## Biaxial strain in the (001) plane and the density of RbBr (CsCl type)

Question: at which biaxial strain in the (001) plane does the density of RbBr (CsCl type) reach 4.42 g/cm³, within 0.01 g/cm³? Calculations with PBEsol+D3(BJ) in VASP answer it. Only the following settings are available: -2, -1, 0, +1 and +2 %.

Start at +2 %. Result: 4.22 g/cm³.

Because stretching a crystal usually lowers its density and the current value is too low, the next setting to try is 0 %. This yields 4.35 g/cm³.

The last two runs define a straight line. It hits the target near -1.1 %. The run at -1 %, the nearest setting, gives 4.42 g/cm³.

This lies within the tolerance. The search ends.